Searching crystals of four elements for a wanted formation energy

Using r2SCAN in VASP 6.6.1, I compute the formation energy of one candidate after another among 10 crystals of four elements until one is at -0.6686 eV/atom to within 0.0900 eV/atom.

Earlier calculations give the following mean nearest-neighbour distances for the candidates:

| candidate | structure | mean nearest-neighbour distance (Å) |
|---|---|---|
| NaScW2O8 | I-4 | 1.889 |
| Cd2Sn2As3P | C2 | 2.578 |
| Sn3PbSe2S2 | P4/mmm | 2.978 |
| Li2MgC2O6 | R-3 | 1.485 |
| LaSc3Al4O12 | Im-3m | 1.975 |
| CaSn2PbO6 | Fm-3m | 2.195 |
| Cs3SbAsI9 | P3m1 | 3.163 |
| Al4Ga2As3P3 | Pm | 2.388 |
| CsKNb2O6 | P4/mmm | 2.195 |
| TiNbAl2Ru | I4mm | 2.654 |

I go by a trend among crystals of four elements: a larger mean nearest-neighbour distance usually comes with a higher formation energy.

Starting with CaSn2PbO6, I get a formation energy of -1.9680 eV/atom. That falls short, so I went to a larger mean nearest-neighbour distance with Sn3PbSe2S2 (2.978 Å): -0.4404 eV/atom. Too high. I moved to TiNbAl2Ru, whose mean nearest-neighbour distance is smaller (2.654 Å), and got -0.4598 eV/atom. The result is above the target, so I picked Cd2Sn2As3P, with a smaller mean nearest-neighbour distance of 2.578 Å. Result: -0.1929 eV/atom. The rule of thumb fails for Cd2Sn2As3P: the result moved away from the target. There is more to it than the mean nearest-neighbour distance. To bring the value down I chose Al4Ga2As3P3, whose mean nearest-neighbour distance of 2.388 Å is smaller. Its result is -0.6131 eV/atom. Good enough: this crystal meets the target, and it took five runs.